**Identification of a crystal with a specified band gap among crystals that contain magnesium**

One of 11 crystals that contain magnesium with a band gap of 3.95 eV, within a tolerance of 0.10 eV, is sought. The candidates are calculated in turn with HSE06, using VASP. Relaxation of the crystal structures had been carried out with r2SCAN before the present calculations were made.

The candidates are listed below together with their mean atomic mass, which is already known.

```
candidate,structure,mean atomic mass (u)
Mg6ZnO7,I4/mmm,23.1
Mg2SeS,P-4m2,39.9
Mg2CdSe2S,Imm2,58.5
Mg3ZnSiSnO8,R3m,29.5
Mg2InAgS4,I-42m,49.9
MgCdTeS,P3m1,74.1
Li2MgGeSe4,I-42m,53.3
MgGeN2,I-42d,31.2
MgSb2O6,P-42_1m,40.4
MgZn3O4,Cm,35.6
MgCd2HgTe2S2,Cm,96.1
```

Among crystals that contain magnesium, earlier results indicate that the band gap is mostly smaller where the mean atomic mass is higher. The candidates are selected with this in mind. The search begins with MgCd2HgTe2S2, and its band gap is found to be 0.88 eV. This result is too low, so a crystal with a lower mean atomic mass is taken next: MgSb2O6, with a mean atomic mass of 40.4 u. It gives 1.76 eV. Since the value falls short of the target, a candidate with a lower mean atomic mass is chosen, namely Mg6ZnO7 (23.1 u). The calculation yields 4.75 eV. A straight line through the last two points meets the target at a mean atomic mass of about 27.7 u. The candidate nearest to this among those left is Mg3ZnSiSnO8 (29.5 u), which gives 4.19 eV. A linear estimate from the last two results puts the target at a mean atomic mass of about 32.2 u. The closest remaining candidate is MgGeN2 (31.2 u), for which 3.98 eV is obtained. Since this value lies within the tolerance, the crystal is identified as the one that was sought, five runs having been made in all.